Search over strain along [001] under uniaxial stress for a target transverse strain in Si2GeO6 (C2)

For Si2GeO6 (C2), the strain along [001] under uniaxial stress was sought at which the transverse strain equalled 0.172 % to within 0.010 %. All runs used rigid-ion Morse in LAMMPS. Only the settings -1.5, -0.75, +0.75 and +1.5 % were available for runs.

Run one was done at +1.5 % and gave -0.077 %.
Because a crystal that is stretched in one direction usually shrinks across it, and because the value so far was too low, the search continued with -0.75 %. This run gave 0.069 %.
A straight line through the last two runs reached the target at about -2.34 %. The nearest available setting was -1.5 %, which gave 0.169 %.
This was within the tolerance, and the search ended after three runs.